**The pressure that brings YSc2Al3O9 (Cmmm) to the wanted lattice parameter b**

You want to know what pressure brings the lattice parameter b of YSc2Al3O9 (Cmmm) to 15.67 Å, give or take 0.01 Å. I find out with SevenNet-0 in SevenNet 0.13.0. I can run the calculations at 0, 2, 4 and 6 GPa and at no other settings.

Starting at 0 GPa, I get a value of 15.77 Å. So far the value comes out too high. I choose 2 GPa next because pressure usually shortens the lattice parameters, and it gives 15.71 Å.

Going by a straight line through the last two points, the target lies at about 3.3 GPa. So I take 4 GPa, the nearest setting, which gives 15.64 Å. Although 15.67 Å falls between the results for the neighbouring settings 2 GPa and 4 GPa, neither of them comes within the tolerance, so the search ends without a match. Of the two, 4 GPa comes closest with 15.64 Å, and interpolating linearly between them puts the target near 3.1 GPa.